# Locating a crystal with a given band gap among crystals that contain aluminium

Among 10 crystals that contain aluminium, we look for one with a band gap of 2.4 eV, within 0.1 eV. Each candidate is calculated in turn, using revTPSS in VASP 6.6.1.

The mean nearest-neighbour distance of each candidate is known from earlier calculations and is listed below.

| candidate | structure | mean nearest-neighbour distance (Å) |
|---|---|---|
| ZrAl | P4/mmm | 2.9747 |
| LaLuAl2O6 | P-3m1 | 1.9353 |
| AlGaIn2P4 | I-4 | 2.4184 |
| GaAlAs2 | R3m | 2.4570 |
| AlBiO3 | R3m | 1.9530 |
| Sr2AlBiO6 | Fm-3m | 2.1117 |
| Al5As4P | R3m | 2.4328 |
| Al3InSbAsP2 | Pm | 2.4402 |
| AlMo | Cmmm | 2.6810 |
| Al2GaBN4 | I-42m | 1.7266 |

For crystals that contain aluminium, previous results suggest that the band gap is mostly smaller where the mean nearest-neighbour distance is larger. The choice is guided by this.

We start with GaAlAs2, whose band gap comes out as 1.2 eV.

That is too low, so next we take a crystal with a smaller mean nearest-neighbour distance: AlBiO3, whose mean nearest-neighbour distance is 1.9530 Å. It gives 2.4 eV.

So this crystal is the answer, matching 2.4 eV closely enough.